**Which pressure gives HfNb2N3 (P4/mmm) the wanted volume per atom**

The task is to find the pressure that brings the volume per atom of HfNb2N3 (P4/mmm) to 10.724 Å³ within 0.010 Å³. I use PBEsol in VASP 6.6.1 for each run. I can only carry out calculations at 0, 1.5, 3, 4.5 and 6 GPa and at no other setting.

A first run at 3 GPa yields 10.675 Å³. 1.5 GPa is the next setting I try, because the value is too low and pressure lowers the volume per atom. It yields 10.725 Å³. I am now within the tolerance of the target and stop after two runs.